The aim is to identify which of 13 films with (100) faces that contain platinum has a maximum atomic spin moment of 3.13 μB within 0.09 μB. Candidates are calculated one after another with PBEsol in GPAW. Below, each candidate is listed with its density of states near the Fermi level from earlier calculations.

| candidate | crystal structure | film | DOS within 0.2 eV of the Fermi level (states/eV per atom) |
|---|---|---|---|
| Co2PtIr(100) | I-4m2 | 7.3 Å | 1.57 |
| NiPdPt3(100) | – | 8 Å, Ni at the surface | 1.75 |
| Fe3Ni2Pt(100) | Cmmm | 5.4 Å | 1.00 |
| PdPt3Ru(100) | – | 8 Å, Ru at the surface | 1.55 |
| Ni3Pd2Pt(100) | – | 13 Å, Pt at the surface | 1.68 |
| AlCo2Pt(100) | I4/mmm | 9.1 Å | 1.19 |
| FeNi2Pd2Pt(100) | C2 | 4.3 Å | 1.15 |
| Ni4Pt(100) | C2/m | 10.8 Å | 1.65 |
| Zr3TiZnPt(100) | – | 11 Å, Ti at the surface | 1.29 |
| VPt3(100) | I4/mmm | 5.8 Å | 1.14 |
| Fe2PdPt(100) | I4/mmm | 5.7 Å | 0.89 |
| Co4NiPt2(100) | C2/m | 8.5 Å | 1.24 |
| FeCoPt(100) | Imm2 | 5.3 Å | 1.08 |

For films with (100) faces that contain platinum, it is known from earlier results that a higher density of states near the Fermi level is mostly accompanied by a smaller maximum atomic spin moment. This trend is used to select the next candidate.

As the first candidate, VPt3(100) is calculated, and its maximum atomic spin moment comes out as 1.56 μB. A lower density of states near the Fermi level is sought in the next candidate because the last result lies below the target. This leads to Fe3Ni2Pt(100), with 1.00 states/eV per atom, which gives 2.98 μB. The last result falls short of the target. A candidate with a lower density of states near the Fermi level is therefore calculated: Fe2PdPt(100) (0.89 states/eV per atom), which yields 3.07 μB. This crystal is therefore accepted as the one looked for, and the search is concluded.